The aim is to establish the thickness of a film with (11-20) faces for which the electron affinity of GaBN2 (P3m1) lies within 0.03 eV of 3.05 eV. To this end, runs at several settings were made with PBEsol in Quantum ESPRESSO 7.5. It should be understood that results can be obtained solely at 4.3, 5.7, 7.2 and 8.6 Å.

The initial run is made at 4.3 Å. It gives 3.75 eV. A value that is too high at the extreme setting used first confines the search to one side. Accordingly, the next run is made at 5.7 Å and gives 3.27 eV.

The previous step was in the correct direction but insufficient. Continuing to 7.2 Å gives 3.17 eV. Since the last result approached the target without reaching it, the setting is moved further on, to 8.6 Å, yielding 3.07 eV. The result is thus close enough to the target, and the search is complete after four runs.